Calculations with CHGNet 0.3.0, carried out in the chgnet package, are used to find the biaxial strain in the (001) plane that brings the in-plane stress of Sr2SnO4 (I4/mmm) to 1.640 GPa, within 0.400 GPa. Of all possible settings, only -2, -1, +1 and +2 % are covered by calculations.

A first calculation at +2 % returns 2.840 GPa. The value so far is too high. Since more stretching needs more tensile stress, the next setting is -1 %, on the side this points to. It gives -1.967 GPa. The last two runs, joined by a straight line, point to roughly +1.3 %. +1 % is the closest setting available and yields 1.509 GPa. The search is complete after three runs, since the result lies within the tolerance.